Let us ask at what biaxial strain in the (10-10) plane the volume per atom of Zn2GeSnO6 (R3) equals 10.60 Å³, allowing a tolerance of 0.04 Å³. The answer comes from calculations with PBE, made in GPAW. Only a discrete set of settings can be examined here, namely -3, -1.5, 0, +1.5 and +3 %.

The search starts at 0 %, where the calculation gives 10.78 Å³. The value so far is too high. Since stretching a crystal usually gives it more volume, the next setting lies on the side that corrects this, and it is -3 %. It gives 10.40 Å³. A linear estimate from the last two runs places the target near -1.4 %. We take the nearest available setting, -1.5 %, and obtain 10.59 Å³. This is close enough to the target, and no further run is needed.